The task is to find the share of N replaced by C at which Nb2N (P-31m) has a density of 7.77 g/cm³, to within 0.02 g/cm³. Calculations with PET-MAD-S 1.6, run in UPET 0.3.1, are used for this. The admissible settings are 0, 33.3, 66.7 and 100 %, and no values between them are computed.

The search starts at 66.7 %. The result there is 7.87 g/cm³. This is too high. One run does not show which direction to take, so a second run is made at 0 %, giving 8.17 g/cm³.

The last two results, joined by a straight line, meet the target at about 89 %. At 100 %, the available setting closest to this, the result is 7.76 g/cm³. Since this value is within the tolerance, no further run is needed. In total, the search took three runs.